# Finding a crystal with a chosen energy above the bulk among sheets that contain tin

We have 10 sheets that contain tin, and we want to find one with an energy above the bulk of 0.422 J/m², within 0.005 J/m². The energy above the bulk is calculated with r2SCAN+D3(BJ) in VASP, one candidate at a time.

For each candidate, the layer spacing is already known from earlier calculations. The table that follows lists them.

```
candidate,form,layer spacing (Å)
SnPbI6,2 layers,6.729
SnH4N2F2,2 layers,4.843
Zr2HfSnS8,2 layers,5.925
ZrSnS4,3 layers,5.925
GeSnBi4Se8,2 layers,13.542
SnTeS,5 layers,6.295
PtSnSe2S2,3 layers,5.786
Pt2Sn2SeS7,2 layers,5.825
Sn4TeSe4S3,2 layers,6.297
ZrTi2Sn2Se10,2 layers,6.183
```

Earlier results for sheets that contain tin show that those with a larger layer spacing mostly have a lower energy above the bulk. We can use this to guide our choice among the candidates.

We begin the search with ZrSnS4. The result is 0.319 J/m². Since the value is too low, a crystal with a smaller layer spacing is chosen next. This is SnH4N2F2, with 4.843 Å, and it gives 0.537 J/m². A linear estimate from the last two results suggests a layer spacing of about 5.414 Å. Among the crystals still left, PtSnSe2S2 is nearest, at 5.786 Å. Its result is 0.352 J/m². Here the search stops without a result. If we follow the rule that guided it and look at the values gathered so far, the layer spacing we are after should be between 4.843 Å and 5.786 Å. No untried candidate sits inside those bounds. Of all the crystals we computed in three runs, PtSnSe2S2 came closest, with a value of 0.352 J/m².